### Screening crystals of two elements for a required maximum zone-centre phonon frequency without LO shift

Target: a maximum zone-centre phonon frequency without LO shift of 335 cm⁻¹, within 40 cm⁻¹. Candidates: 13 crystals of two elements. Method: rev-vdW-DF2 in Quantum ESPRESSO 7.5, one crystal per run.

From earlier calculations, the mean nearest-neighbour distance of each candidate is already known:

| candidate | structure | mean nearest-neighbour distance (Å) |
|---|---|---|
| LiBr | I4/mmm | 2.62 |
| LiCl | I4/mmm | 2.47 |
| HfSe2 | CdI2 type | 2.67 |
| PbF4 | I4/mmm | 2.06 |
| BN | wurtzite | 1.57 |
| AuO2 | R-3m | 2.12 |
| BN | Fmm2 | 1.45 |
| NiHg | CsCl type | 2.70 |
| PbBr2 | Cmce | 3.05 |
| LiF | I4/mmm | 1.95 |
| LiI | I4/mmm | 2.83 |
| HgF | I4/mmm | 2.16 |
| ZrSe2 | fluorite | 2.84 |

We rely on a trend seen earlier for crystals of two elements: where the mean nearest-neighbour distance is larger, the maximum zone-centre phonon frequency without LO shift is mostly lower. This helps decide which candidate comes next.

1. First up is BN (Fmm2), with a calculated maximum zone-centre phonon frequency without LO shift of 1348 cm⁻¹.
2. Too high. We move to a crystal with a larger mean nearest-neighbour distance, namely LiI (2.83 Å), which gives 249 cm⁻¹.
3. According to a straight line through the two most recent results, the target corresponds to a mean nearest-neighbour distance of about 2.72 Å. The candidate closest to this value is NiHg, with 2.70 Å, and it produces 176 cm⁻¹.
4. NiHg went the wrong way, contrary to the rule of thumb. Clearly the mean nearest-neighbour distance does not decide everything here, and we carry on. Since the value is too low, the next choice is LiCl, whose mean nearest-neighbour distance of 2.47 Å is smaller. It yields 274 cm⁻¹.
5. A straight line through the last two results suggests a mean nearest-neighbour distance near 2.33 Å. HgF, at 2.16 Å, is the nearest remaining candidate and yields 334 cm⁻¹.

That meets the requirement, and this crystal is the one the search was after. The search took five runs.